## Worked example: which of the crystals of space group Cm has the wanted minimum direct gap

The task is to find, among 9 crystals of space group Cm, a crystal with a minimum direct gap of 2.841 eV, within 0.100 eV. The minimum direct gap is computed for one candidate after another, using PBE in VASP. All crystal structures had been optimized with PBEsol before the calculations. The mean atomic mass of each candidate is already known. It is listed below.

| candidate | mean atomic mass (u) |
|---|---|
| AlGaIn3As5 | 81.6 |
| AlGaIn3P5 | 59.6 |
| YScAl4N6 | 27.2 |
| Si3Ge5 | 55.9 |
| Ge2SnTe3 | 107.8 |
| HfSiN2O | 50.1 |
| Pb2Bi2Te5 | 163.4 |
| AlGaIn3N5 | 51.1 |
| Sc2GaIn2N5 | 45.9 |

Earlier results for crystals of space group Cm show a trend. Those with a higher mean atomic mass mostly have a smaller minimum direct gap. We use this to guide the choice.

First we take Pb2Bi2Te5. Its minimum direct gap is 0.233 eV. We are below the target. We therefore move to a lower mean atomic mass. The candidate AlGaIn3P5 has 59.6 u and gives 1.203 eV. Too low. Next comes Sc2GaIn2N5, with a lower mean atomic mass of 45.9 u. It yields 1.957 eV. The linear estimate gives a mean atomic mass of 29.8 u. The best match left is YScAl4N6, at 27.2 u. The calculation gives 2.802 eV. That is close enough to 2.841 eV. This crystal is our answer.